Calculations with r2SCAN in the unnamed code are used to search 14 crystals of two elements for a phonon-limited resistivity at 300 K of 6 μΩ cm, within 1 μΩ cm. One candidate is calculated at a time.

The table below lists the Drude plasma energy of each candidate, as known from earlier calculations.

| candidate | Drude plasma energy (eV) |
|---|---|
| Nb2C (Pnnm) | 3.81 |
| TaB (Cmcm) | 5.17 |
| TaSi2 (I4/mmm) | 5.86 |
| Nb3Ru (Fm-3m) | 5.89 |
| SrAl2 (cubic Laves) | 5.35 |
| Pt4Mo (I4/m) | 4.06 |
| Ir2W (Cmcm) | 4.42 |
| Al5Ag (Pmmm) | 9.46 |
| V5Ir (Cmmm) | 5.20 |
| Pt2Rh (I4/mmm) | 8.07 |
| TaW2 (P-3m1) | 7.11 |
| Ti2C (R-3m) | 3.76 |
| W2Mo (I4/mmm) | 7.70 |
| SnAs (rock salt) | 8.81 |

Earlier results for crystals of two elements show that those with a higher Drude plasma energy mostly have a lower phonon-limited resistivity at 300 K. This guides the choice of the next candidate. A first calculation, for SrAl2, gives 17 μΩ cm. With the result too high, a candidate with a higher Drude plasma energy is selected, namely W2Mo at 7.70 eV. It yields 6 μΩ cm. This is the crystal in question, and no further candidates are examined.